For MoS2 (single layer), which biaxial strain in its plane gives an electron affinity of 5.00 eV, within 0.04 eV? We answer this with calculations in VASP, using LDA. The choice of settings is limited to 0, +1.5, +3 and +4.5 %, and no further values can be calculated.

Starting at 0 %, we obtain 4.28 eV. With the first run already at an end of the range and its value too low, there was just one direction left to go. Moving that way to +3 % gave 4.78 eV. A straight line through the last two runs reaches the target at about +4.3 %. The nearest available setting is +4.5 %, which gives 5.01 eV. This is within the tolerance of the target, and the search is complete.